**Adjusting share of La replaced by Lu to reach a chosen band gap in LaAlO3 (cubic perovskite)**

For LaAlO3 (cubic perovskite), I searched for the share of La replaced by Lu that brings the band gap to 3.803 eV ± 0.030 eV. All runs used MS1 in VASP. The geometries come from a prior relaxation with HSE06. Calculations can be carried out at 0, 25, 50, 75 and 100 % and at no other setting.

I began with a run at 75 %, which gave 3.553 eV.

The value is below the target. To find the direction, I tried 25 %, which gave 3.814 eV.

The result lies within the tolerance of the target, so no further runs are needed.

By interpolation between the runs, the value would equal 3.803 eV at about 27.1 %.